### Search among mercury-doped crystals for a target change in volume per atom

Goal: find which of 8 mercury-doped crystals has a change in volume per atom of 1.63 %, within 0.06 %. Candidates are calculated one at a time with SevenNet-0+D3(BJ) in SevenNet. Earlier calculations have already provided the distance to the site's neighbours of every candidate:

```
candidate  crystal structure                      defect  mean distance to neighbours (Å)
AgNO2                   Imm2  Hg-doped, cell of 32 atoms                           2.4164
AlGaIn2N4                I-4  Hg-doped, cell of 32 atoms                           2.2301
GaInAs2                 Amm2  Hg-doped, cell of 32 atoms                           2.6146
ScIn3N4                Pm-3m  Hg-doped, cell of 32 atoms                           2.4835
GaP                 wurtzite  Hg-doped, cell of 36 atoms                           2.5027
GaInS2                   R3m  Hg-doped, cell of 28 atoms                           2.5791
LiTaO3                   R3c  Hg-doped, cell of 70 atoms                           2.4531
ZnCd3Se4               P-43m  Hg-doped, cell of 32 atoms                           2.6775
```

Among mercury-doped crystals, a larger distance to the site's neighbours has mostly gone with a smaller change in volume per atom in earlier results, and the choice follows this.

Starting with Hg-doped AlGaIn2N4, we obtain a change in volume per atom of 2.98 %.

This is too high, so next is a crystal with a larger distance to the site's neighbours: Hg-doped LiTaO3, with 2.4531 Å. It gives 2.04 %.

A straight line through the last two results meets the target at a distance to the site's neighbours of about 2.5504 Å, so we calculate Hg-doped GaInS2, the nearest remaining at 2.5791 Å, and get 0.03 %.

Linear estimate from the last two results: distance to the site's neighbours about 2.4788 Å. Nearest remaining: Hg-doped ScIn3N4, with 2.4835 Å, giving 1.64 %.

The target of 1.63 % is met, and the search ends with this crystal.